**A search over biaxial strain in the (001) plane for a target mean nearest-neighbour distance of YGe3 (Cmcm)**

This section searches for the biaxial strain in the (001) plane that brings the mean nearest-neighbour distance of YGe3 (Cmcm) to 2.602 Å, within 0.001 Å. All runs use PBEsol in the unnamed plane-wave code. For this question, the available settings are -3, -2, -1 and 0 %, and we cannot compute any values in between.

We begin with a run at -2 %, which gives 2.593 Å.

So far the result is too low. We know that stretching a crystal usually moves its atoms apart. This points to 0 %, which yields 2.601 Å.

The result falls within the tolerance, so no further run is needed.